**On the biaxial strain in the (0001) plane required for a given density of KBrO3 (R3m)**

The aim is to find the biaxial strain in the (0001) plane at which the density of KBrO3 (R3m) equals 3.015 g/cm³, within a tolerance of 0.004 g/cm³. The calculations use PBE in VASP. The set of settings at which calculations were possible is limited to -3, -2, -1 and 0 %.

The search begins at 0 %, where the value obtained is 2.988 g/cm³.

Given that the present result is too low, and given that stretching a crystal usually lowers its density, the appropriate next setting is -2 %. It gives 3.043 g/cm³.

Drawing a straight line through the two most recent results suggests about -1.0 %. The run is therefore made at -1 %, the nearest available setting, and yields 3.015 g/cm³.

This value meets the target of 3.015 g/cm³ within the tolerance, so no further runs are required.

A summary of all runs, in the sequence in which they were made, is provided below.

```
strain (%)  density (g/cm³)
0                     2.988
-2                    3.043
-1                    3.015
```